The question considered here is at which share of Co replaced by Rh the density of Co3Ir (Pmm2) reaches 14.681 g/cm³, to within 0.090 g/cm³. It is answered by calculations with PBE in Quantum ESPRESSO. It should be understood that results can be obtained solely at 0, 33.3, 66.7 and 100 %.

The first run, at 33.3 %, gives 13.452 g/cm³. As the result is too low and its dependence on the setting is not yet known, a second run is carried out at 0 %. The value obtained is 12.800 g/cm³. A straight line through the last two runs reaches the target at about 96 %. The nearest available setting is 100 %, which gives 14.627 g/cm³. The result is thus close enough to the target, and the search is complete after three runs.